The aim is to identify one of 13 crystals that contain magnesium with a density of 6.42 g/cm³, accurate to 0.10 g/cm³, and PBEsol calculations in VASP are carried out candidate by candidate. The mean atomic mass of every candidate is already known and is listed in the following table.

```
candidate,structure,mean atomic mass (u)
BaSrMg4,P6_3mc,54
K2Mg2SbP,Imma,47
MgZn4CdS6,C2,49
GdMgIr4,F-43m,158
MgAg2GeSe4,I-42m,79
MgCdSi,I-4m2,55
Sr4LiMg,I422,64
RbMgInP2,P-4m2,57
MgCd2Se3,I-4m2,81
MgCo3O4,Amm2,33
Mg3CdTe2Se2,Pmmm,75
NaNdMgHg,F-43m,98
MgF2,rutile,21
```

Earlier results for crystals that contain magnesium show that those with a higher mean atomic mass mostly have a higher density, and this trend guided the choice of candidates.

Beginning with K2Mg2SbP, one obtains a density of 2.74 g/cm³. Since the target is undershot, the next candidate is MgCd2Se3, whose mean atomic mass is higher at 81 u, and it returns 4.89 g/cm³. A straight line through the last two points indicates a mean atomic mass of about 105 u, and NaNdMgHg, whose mean atomic mass of 98 u is the nearest among the rest, returns 6.24 g/cm³. Too low a result leads next to GdMgIr4, whose mean atomic mass of 158 u is higher, and the calculation gives 15.47 g/cm³. In this case the search was unsuccessful. Its guiding rule and the data gathered indicate that the wanted crystal would have a mean atomic mass between 98 u and 158 u. Because no untested candidate lies within that interval, the search stopped at this point, with NaNdMgHg's value of 6.24 g/cm³ as the nearest result.